Search among crystals that contain gallium for a target Young's modulus

A crystal with a Young's modulus of 107.25 GPa, to within 2.00 GPa, is to be found among 12 crystals that contain gallium. Each candidate is calculated in turn with GFN1-xTB in tblite 0.8.0.

For each candidate, the volume per atom had already been calculated. These values are collected in the table below.

| candidate | structure | volume per atom (Å³) |
|---|---|---|
| AlGa5As6 | Cm | 23.66 |
| Al3GaP4 | Pm | 21.68 |
| Al3Ga3P5N | Pmm2 | 20.33 |
| AlGa6InAs4P4 | P1 | 23.11 |
| GaInAsP3 | P3m1 | 22.68 |
| Ga3InSbP3 | R3m | 24.42 |
| AlGa4InAs5P | Cm | 23.55 |
| Ga3InSbAs3 | Cm | 25.41 |
| GaB3P2N2 | Cm | 10.72 |
| Sc2Ga5InN8 | P-42m | 11.93 |
| Al2Ga2InAsP4 | Cm | 22.61 |
| Al2Ga6As7P | P3m1 | 23.22 |

For crystals that contain gallium, earlier results indicate that the Young's modulus mostly falls as the volume per atom rises. Candidates were therefore chosen on this basis.

Ga3InSbP3 is calculated first. A Young's modulus of 75.15 GPa is obtained. The last value lies below the target. Moving to a smaller volume per atom, Al3Ga3P5N (20.33 Å³) is calculated, and 95.66 GPa is obtained. A crystal with a smaller volume per atom is required, as the last value is too low. Sc2Ga5InN8, whose volume per atom is 11.93 Å³, yields 106.15 GPa. The target 107.25 GPa is thereby met, so this crystal was taken as the one looked for.